Using r2SCAN in the unnamed plane-wave code, we look for the biaxial strain in the (001) plane that brings the strain normal to the plane of Ta (bcc) to -1.30 %, within 0.10 %. The set of possible runs is fixed: -1, -0.5, +0.5 and +1 %.

The first run, at -1 %, gives 1.35 %. The current value is too high. It is known that a crystal that is stretched in a plane usually gets thinner across it, so +0.5 % is the sensible next step. The run at +0.5 % gives -0.66 %. On a straight line through the two most recent points, the target would be met at about +0.98 %. The closest available setting, +1 %, gives -1.29 %. The result lies within the tolerance, which ends the search after three runs.